**A target volume per atom among crystals that contain gallium**

Which of 16 crystals that contain gallium has a volume per atom of 23.743 Å³, within 0.600 Å³? The volume per atom is calculated with PBE+D3(BJ) in CP2K, one candidate at a time. The following table lists the known mean atomic mass of each candidate:

| candidate | mean atomic mass (u) |
|---|---|
| GaSiGeO6 (P2) | 29.6 |
| AlGa2P3 (I-4m2) | 43.2 |
| GaIn3Te4 (P3m1) | 115.6 |
| GaB5PN5 (Cm) | 18.7 |
| GaInSbP (Pmm2) | 84.3 |
| Ga2InP3 (P3m1) | 57.9 |
| GaInS3 (R-3) | 56.1 |
| AlGaCO (Pm) | 31.2 |
| Al3GaP4 (P-43m) | 34.3 |
| Al3Ga2SbAs4 (R3m) | 64.2 |
| GaIn2AsP2 (I-4m2) | 72.7 |
| Al2GaInN4 (I-42m) | 36.8 |
| GaIn3S4 (Pm) | 67.8 |
| AlGa3O6 (Cm) | 33.2 |
| Ga2TeS2 (I4/mmm) | 66.2 |
| GaInAsN (Pmm2) | 68.4 |

Among crystals that contain gallium, a higher mean atomic mass usually goes with a larger volume per atom. The search uses this as a guide.

Starting with Al2GaInN4, we get 11.915 Å³.

The result is too low. The next pick is GaInSbP, with a higher mean atomic mass of 84.3 u. It returns 27.281 Å³.

Drawing a straight line through the last two results suggests a mean atomic mass of about 73.4 u. Next is GaIn2AsP2, which comes nearest with 72.7 u. It returns 24.812 Å³.

A linear estimate from the last two results points to a mean atomic mass near 67.7 u. The closest remaining candidate is GaIn3S4, with 67.8 u. Its result is 24.893 Å³.

With GaIn3S4, the value went the wrong way. The mean atomic mass clearly does not tell the whole story. We continue. Since the result is too high, the next candidate has a lower mean atomic mass. Al3Ga2SbAs4, with 64.2 u, gives 24.162 Å³.

Al3Ga2SbAs4 meets the target with 24.162 Å³. That took five runs.